**Exercise: matching a substitution energy within a set of germanium-doped crystals**

Problem: which of 12 germanium-doped crystals has a substitution energy of 7.33 eV, within 0.30 eV? The substitution energy is calculated for one candidate at a time with r2SCAN in the unnamed code. The distance to the site's neighbours of each candidate is known from earlier calculations and is listed in the table below.

| candidate | crystal structure | defect | mean distance to neighbours (Å) |
|---|---|---|---|
| ZnSe | wurtzite | Ge-doped, cell of 36 atoms | 2.680 |
| Ta2O5 | C2/c | Ge-doped, cell of 28 atoms | 1.905 |
| Cd2SnO4 | Pbam | Ge-doped, cell of 28 atoms | 1.949 |
| In2Pt | antifluorite | Ge-doped, cell of 24 atoms | 2.651 |
| FeNi3 | Cu3Au type | Ge-doped, cell of 32 atoms | 2.522 |
| BeS | zinc blende | Ge-doped, cell of 54 atoms | 2.271 |
| Mg2Al3GaO8 | R-3m | Ge-doped, cell of 28 atoms | 2.051 |
| CdCN2 | R-3m | Ge-doped, cell of 64 atoms | 1.673 |
| Ca3SnO | Pm-3m | Ge-doped, cell of 40 atoms | 3.367 |
| Ga2Ag2TeS3 | C2 | Ge-doped, cell of 32 atoms | 2.486 |
| Ti2Ga | P6_3/mmc | Ge-doped, cell of 36 atoms | 2.795 |
| GaAlP2 | Pmc2_1 | Ge-doped, cell of 32 atoms | 2.421 |

Among germanium-doped crystals, earlier results show that the substitution energy is mostly lower where the distance to the site's neighbours is larger. This rule guides the search.

Starting with Ge-doped ZnSe, the calculation gives a substitution energy of 2.36 eV.

As the value falls short of the target, the next candidate should have a smaller distance to the site's neighbours. This is Ge-doped Ta2O5, at 1.905 Å, which gives 7.31 eV.

Here we have found the crystal in question, and no further run is needed.